**AlGa2As2P (P3m1): strain normal to the plane against biaxial strain in the (0001) plane**

Exercise: at which biaxial strain in the (0001) plane does the strain normal to the plane of AlGa2As2P (P3m1) reach 0.431 %, within 0.040 %? We answer this with PBE calculations in VASP. Consider only -1, -0.5, +0.5 and +1 %, since runs at any other setting are not possible here.

A first calculation at -0.5 % gives 0.222 %. The value so far is too low. Since a crystal that is stretched in a plane usually gets thinner across it, the next setting is -1 %. It gives 0.448 %. This lies within the tolerance, and the search ends. An interpolation between the calculated points places an exact 0.431 % at roughly -0.962 %.